Which of the 15 point defects in crystals that contain nitrogen has a defect formation energy of 8.8 eV, within 0.3 eV? To answer this, candidates were calculated one after another with PET-OMat-S+D3(BJ) in UPET. Values of outward shift of the neighbours for each candidate, taken from earlier calculations, are listed below.

| candidate | crystal structure | defect | mean outward shift of neighbours (Å) |
|---|---|---|---|
| Si3N4 | P6_3/m | N vacancy (site 1 of 2), cell of 41 atoms | -0.060 |
| GaAlN2 | P3m1 | Ga vacancy (site 2 of 2), cell of 31 atoms | 0.145 |
| YSc4N5 | C2/m | N vacancy (next to 4 Sc and 2 Y), cell of 29 atoms | 0.079 |
| Ge3N4 | P31c | Ge vacancy (site 1 of 2), cell of 27 atoms | 0.037 |
| YSc5In2N8 | R3m | Sc-on-In antisite (site 2 of 2), cell of 48 atoms | -0.053 |
| YSc2InN4 | R3m | Y vacancy, cell of 31 atoms | 0.118 |
| MgZnSi2N4 | Pc | Si vacancy (site 1 of 2), cell of 31 atoms | 0.221 |
| Al2GaB3N6 | Cm | N vacancy (next to 2 Al and 2 B), cell of 35 atoms | 0.054 |
| InAlN2 | P3m1 | Al vacancy, cell of 35 atoms | 0.293 |
| Sc6GaIn2N9 | P-31m | N vacancy (site 2 of 3), cell of 35 atoms | 0.072 |
| BiSbN2F2 | C2/c | Sb vacancy, cell of 23 atoms | 0.358 |
| ZnSiN2 | P3m1 | Zn vacancy, cell of 35 atoms | 0.001 |
| Ga3AlN4 | Cm | Al vacancy (site 1 of 2), cell of 31 atoms | 0.234 |
| ZnSnN2 | R3m | Zn vacancy, cell of 27 atoms | 0.208 |
| YSc2Al3N6 | Cm | N vacancy (site 1 of 6), cell of 23 atoms | 0.051 |

The selection relied on a trend seen in earlier results for point defects in crystals that contain nitrogen, in which a larger outward shift of the neighbours usually accompanies a higher defect formation energy.

The Zn vacancy in ZnSiN2 was calculated first, with a defect formation energy of 3.5 eV. Since the value was too low, the Ga vacancy in GaAlN2 was calculated next, its outward shift of the neighbours of 0.145 Å being larger. The result was 7.3 eV. A linear estimate based on the two latest results puts the target near an outward shift of the neighbours of 0.202 Å. The nearest remaining candidate is the Zn vacancy in ZnSnN2, with 0.208 Å, which yielded 4.6 eV. The Zn vacancy in ZnSnN2 did not follow the expected trend and moved the result away from the target. Since the outward shift of the neighbours evidently does not account for everything, further candidates were calculated. To raise the value, a candidate with a larger outward shift of the neighbours was selected. The Al vacancy in InAlN2, with 0.293 Å, gave 8.7 eV. This crystal thus satisfies the target of 8.8 eV and concludes the search.